Search of crystals that contain indium for a set value of density

A density of 8.932 g/cm³, to within 0.200 g/cm³, is sought among 14 crystals that contain indium. Each candidate in turn is calculated with PBEsol in VASP 6.6.1. Each candidate is listed below together with its mean atomic mass, which is already known.

```
candidate      structure  mean atomic mass (u)
GaInH6N2F6            Cm                  20.8
Mg4GaInAg2S8        Amm2                  47.1
In5Au3Sn3Sb         Amm2                 136.9
YInCu2O4            C2/m                  49.4
In3Sb2As           P-3m1                 110.5
In3Cu             I4/mmm                 102.0
AlIn3N4               Pm                  53.4
InTlN2              P3m1                  86.8
GdIn           CsCl type                 136.0
InNi3         Cu3Au type                  72.7
Ga2In3AsP4          Imm2                  68.3
In2PBr              Ima2                  85.1
Sc2AlInN4          P-4m2                  36.0
ScGaInBN4           P2/m                  37.0
```

The choice is guided by earlier results for crystals that contain indium: within that group, those with a higher mean atomic mass mostly show a higher density.

1. Beginning with Mg4GaInAg2S8, the result is 3.491 g/cm³.
2. This is too low, so the next candidate has a higher mean atomic mass: In5Au3Sn3Sb, with 136.9 u. It gives 8.899 g/cm³.

This crystal matches the target within the tolerance and is the one sought.